Which of 9 crystals of space group I-4m2 that contain oxygen has a degree of spin polarisation near the Fermi level of 37.3 %, within a tolerance of 3.0 %? To answer this, the degree of spin polarisation near the Fermi level of individual candidates is calculated in turn with PBEsol in VASP 6.6.1.

Previous calculations have established the volume per atom of each candidate. The table below presents these values.

```
candidate,volume per atom (Å³)
ErSbO4,14.769
ErVO4,13.026
NbCrO4,11.813
MnCoAg2O4,11.018
MnCoCu2O4,9.362
Mg2Co3O5,11.104
ErNbO4,14.387
VSbO4,12.451
ErTaO4,14.456
```

Earlier results for crystals of space group I-4m2 that contain oxygen show that those with a larger volume per atom mostly also have a higher degree of spin polarisation near the Fermi level. This tendency guides the choice of candidates here.

For VSbO4, the first crystal considered, the degree of spin polarisation near the Fermi level comes out as 66.2 %. This value is too high, so a crystal with a smaller volume per atom is considered next: MnCoAg2O4, whose volume per atom is 11.018 Å³. It gives 38.3 %. This crystal is therefore the one that was sought, and the search ends after two runs.